### A chosen volume per atom sought among crystals that contain boron

It was to be found which of 9 crystals that contain boron reaches a volume per atom of 13.3 Å³, within 0.2 Å³. For this, the candidates were calculated one at a time with PBE+U, using VASP.

For each candidate, the mean atomic mass, which was known beforehand, is given in the following table.

| candidate | structure | mean atomic mass (u) |
|---|---|---|
| Mn2BO4 | P2_1/c | 26 |
| Gd2Rh2Ru3B4 | Pbam | 79 |
| VZn3B2O8 | Pmc2_1 | 28 |
| GdAl3B3 | P6_3/mmc | 39 |
| Mn4CrB3O10 | Cm | 26 |
| Sr2NiB2O6 | P2_1/c | 32 |
| CoSnB2O6 | R-3 | 30 |
| GdAu4B | P6/mmm | 159 |
| HoMnBO4 | Pmc2_1 | 42 |

For crystals that contain boron, a higher mean atomic mass has been found in earlier results to go mostly with a larger volume per atom. The choice was guided by this.

A value of 10.8 Å³ was obtained for Mn2BO4, the first candidate.

Too low, so the search moved to a higher mean atomic mass, choosing HoMnBO4 at 42 u. It gave 12.2 Å³.

Too low a result was obtained, and the next candidate, Gd2Rh2Ru3B4, was picked for its higher mean atomic mass of 79 u. Its result is 13.0 Å³.

To bring the result up, GdAu4B was taken next, as its mean atomic mass of 159 u is higher. It gave 18.5 Å³.

No crystal meeting the criteria was identified in four runs. A mean atomic mass in the range 79 u to 159 u is indicated by the results and by the rule used for the search, but no candidate that has not yet been tried lies in that range. The best result, 13.0 Å³, was obtained for Gd2Rh2Ru3B4.